Among 11 crystals of space group I4/mmm that contain tungsten, one with a Debye temperature of 296 K, within 7 K, is sought. Each candidate gets a separate PET-OMAD-S calculation in UPET. For guidance, the mean atomic mass of each candidate is given here.

<table>
<tr><th>candidate</th><th>mean atomic mass (u)</th></tr>
<tr><td>Nb2W3</td><td>147.5</td></tr>
<tr><td>TiW2</td><td>138.5</td></tr>
<tr><td>Ta3W2C5</td><td>97.1</td></tr>
<tr><td>W2Ge3</td><td>117.1</td></tr>
<tr><td>W2S5O</td><td>68.0</td></tr>
<tr><td>NbW2</td><td>153.5</td></tr>
<tr><td>W3Si4</td><td>94.8</td></tr>
<tr><td>W4Mo3</td><td>146.2</td></tr>
<tr><td>WMo2</td><td>125.2</td></tr>
<tr><td>W3Ge4</td><td>120.3</td></tr>
<tr><td>TaW2</td><td>182.9</td></tr>
</table>

Earlier results for crystals of space group I4/mmm that contain tungsten show that a higher mean atomic mass mostly goes with a lower Debye temperature. This guides the choice.

Candidate one is Nb2W3, at 309 K. Too high, so the search moves to a higher mean atomic mass and takes NbW2 (153.5 u), which yields 317 K. Contrary to the rule, the result for NbW2 is further from the target. Other factors besides the mean atomic mass play a part, and the search proceeds. A higher mean atomic mass should lower the result, so TaW2 (182.9 u) follows and gives 297 K. That matches the target of 296 K, so this is the crystal sought. The search ends after three runs.